Crystals that contain zirconium: selection by density of states near the Fermi level

Which of 13 crystals that contain zirconium has a density of states near the Fermi level of 0.13 states/eV per atom, within 0.03 states/eV per atom? The density of states near the Fermi level is calculated with PBEsol in VASP 6.6.1, one candidate at a time. The table below lists the mean nearest-neighbour distance for each candidate, taken from earlier calculations.

| candidate | mean nearest-neighbour distance (Å) |
|---|---|
| ZrHfTa2Si4 (Pm) | 2.53 |
| Zr2TaP3 (I4/mmm) | 2.55 |
| Zr2Ti2MoC5 (R3m) | 2.20 |
| ZrTiTaN3 (P3m1) | 2.17 |
| ZrHf3C4 (P4/mmm) | 2.30 |
| Zr2Hf2AsC3 (R-3m) | 2.34 |
| ZrHf2MoN4 (P4mm) | 2.19 |
| ZrNi (Pnma) | 2.59 |
| ZrHfNb2W2 (Imm2) | 2.85 |
| Zr3Al3Cu2Rh (P-62m) | 2.59 |
| Sr2ZrOsO6 (P4/mmm) | 2.17 |
| ScZrVMn (Pmmm) | 2.77 |
| ZrTaAlC (P-3m1) | 2.38 |

Earlier results for crystals that contain zirconium show that those with a larger mean nearest-neighbour distance mostly have a higher density of states near the Fermi level. This guides the choice of candidates. The first candidate is Zr2Hf2AsC3, whose density of states near the Fermi level comes out as 0.20 states/eV per atom. The value lies above the target. The next candidate has a smaller mean nearest-neighbour distance: ZrHf3C4, at 2.30 Å, which gives 0.14 states/eV per atom. This crystal fulfils the requirement. No further candidates are examined.